FeNi3 (Cu3Au type): setting the volume per atom by isotropic strain

The question is which isotropic strain brings the volume per atom of FeNi3 (Cu3Au type) to 9.95 Å³, within 0.08 Å³. Calculations with r2SCAN in the unnamed plane-wave code answer it. Runs are possible only at -3.48, -2.15, 0 and +2.27 %.

Run one is at -3.48 %. It gives 9.76 Å³. The value so far is too low. It is known that a stretched lattice has more volume per atom. This points to 0 %. The run there gave 10.85 Å³. Results at -3.48 % and 0 % enclose the target. The search moves to -2.15 %, which gives 10.17 Å³. Settings -3.48 % and -2.15 % are neighbours. Their results enclose 9.95 Å³. Neither is within the tolerance. The nearest result belongs to -3.48 %: 9.76 Å³. A linear estimate gives about -2.9 %.